The task: among 9 crystals of space group R-3m that contain bromine, find one with a formation energy of −1.8434 eV/atom, within 0.0500 eV/atom. Each candidate takes a PBE calculation in GPAW 26.7.0, run one after another. Earlier calculations give the volume per atom of each candidate:

```json
[
  {"candidate": "CsKBr2", "volume per atom (Å³)": 43.61},
  {"candidate": "SrMgBr4", "volume per atom (Å³)": 30.75},
  {"candidate": "Ag2BrF", "volume per atom (Å³)": 19.49},
  {"candidate": "Cs2BrF", "volume per atom (Å³)": 38.13},
  {"candidate": "KLaBr4", "volume per atom (Å³)": 36.38},
  {"candidate": "NaInBr4", "volume per atom (Å³)": 30.47},
  {"candidate": "Pb2BrN", "volume per atom (Å³)": 24.30},
  {"candidate": "Na2BrCl", "volume per atom (Å³)": 25.14},
  {"candidate": "Cs4NbGaBr12", "volume per atom (Å³)": 39.30}
]
```

Earlier results for crystals of space group R-3m that contain bromine show that those with a larger volume per atom mostly have a lower formation energy. We use this to guide the choice.

The calculation for NaInBr4, the first candidate, gives −0.9746 eV/atom. Too high. We pick a crystal with a larger volume per atom, Cs4NbGaBr12 (39.30 Å³), and get −1.4173 eV/atom. That is too high, so the next crystal should have a larger volume per atom: CsKBr2, with 43.61 Å³. It gives −1.8561 eV/atom. That matches −1.8434 eV/atom closely enough, and we have found our crystal.